The task is to find the thickness of a film with (100) faces that brings the surface energy of NbSiAs (P4/nmm) to 2.07 J/m², within 0.01 J/m², with r2SCAN calculations in the unnamed plane-wave code. Calculations are available only at 5.2, 7, 8.7 and 10.4 Å.

The first run, at 10.4 Å, gives 1.97 J/m². The first run, at the extreme end of the available settings, gives a value below the target, so only the settings on one side remain. The next is 8.7 Å, which gives 1.98 J/m². Since the last step fell short in the right direction, the next run goes on to 5.2 Å and gives 2.06 J/m². The result meets the target of 2.07 J/m² within the tolerance, so the search stops here.